**Matching a wanted maximum atomic spin moment within films with (110) faces that contain platinum**

The aim is to find, among 12 films with (110) faces that contain platinum, one with a maximum atomic spin moment of 0.735 μB to within 0.090 μB. Each candidate is calculated in turn with PBEsol in Quantum ESPRESSO.

For each candidate, the density of states near the Fermi level is known from earlier calculations and is shown below.

\begin{tabular}{lrrr}
\hline
candidate & crystal structure & film & DOS within 0.2 eV of the Fermi level (states/eV per atom) \\
\hline
CoNi2Pt3(110) & P4/mmm & 7.5 Å & 1.37 \\
Ni2AuPt(110) & – & 8 Å, Au at the surface & 1.41 \\
VPtSi(110) & – & 8 Å, Si at the surface & 0.81 \\
Al4CoPtRu2(110) & P4/mmm & 4.2 Å & 1.06 \\
Ti2Co3Pt(110) & – & 12 Å, Pt at the surface & 0.88 \\
Fe2NiPt(110) & Pmmm & 8.5 Å & 0.87 \\
MnPtAs(110) & half-Heusler & 4.2 Å & 0.70 \\
CoPt(110) & – & 11 Å, Pt at the surface & 1.25 \\
AlCo3Pt2(110) & – & 11 Å, Al at the surface & 1.34 \\
Ni2CuPt(110) & – & 8 Å, Cu at the surface & 1.45 \\
FePt(110) & P4/mmm & 3.8 Å & 0.93 \\
FeNi4Pt(110) & – & 8 Å, Fe at the surface & 1.15 \\
\hline
\end{tabular}

Candidates are chosen using a trend seen in earlier results for films with (110) faces that contain platinum. Those with a higher density of states near the Fermi level mostly show a smaller maximum atomic spin moment.

1. The first result, for CoNi2Pt3(110), is 2.078 μB.
2. This is too high, so the next candidate has a higher density of states near the Fermi level: Ni2CuPt(110), with 1.45 states/eV per atom. It gives 0.738 μB.

With 0.738 μB, Ni2CuPt(110) reaches the target of 0.735 μB after two runs.